The question to be answered is which of 11 crystals that contain tantalum has a density of states near the Fermi level of 0.30 states/eV per atom, within 0.03 states/eV per atom. The density of states near the Fermi level is calculated for one candidate at a time with optB88-vdW in VASP 6.6.1. Prior to these calculations, each crystal structure was relaxed with PBE. For all candidates, the mean atomic mass is known in advance. The values are as follows.

```
candidate,mean atomic mass (u)
TaVGe2 (R-3m),94
TiTaCuRu (F-43m),98
ZrTa2N3 (I4/mmm),83
TaAuPb2O6 (Fm-3m),89
Ta2Co3Mo3 (Amm2),103
Ta2VC3 (I4/mmm),75
SrMgTa2N4 (I-4m2),66
TaCo3Ir3Mo (Pm),129
TaMo2Si6 (C222),60
Ta2W2CN3 (P3m1),98
Sr2TaSnO6 (Fm-3m),57
```

Earlier results for crystals that contain tantalum show a tendency for a higher mean atomic mass to go with a higher density of states near the Fermi level, and this tendency guides the search. The first candidate is Ta2VC3, and its density of states near the Fermi level is found to be 0.42 states/eV per atom. A value above the target calls for a crystal with a lower mean atomic mass. The choice falls on SrMgTa2N4 (66 u), which yields 0.36 states/eV per atom. Drawing a straight line through the two most recent results places the target near a mean atomic mass of 57 u. The candidate closest to this is Sr2TaSnO6 (57 u), which yields 0.20 states/eV per atom. A straight-line estimate gives a mean atomic mass of approximately 63 u for the target. Of the candidates left, TaMo2Si6 lies nearest, at 60 u, and a value of 0.30 states/eV per atom is found. The crystal sought has thus been found, after four runs.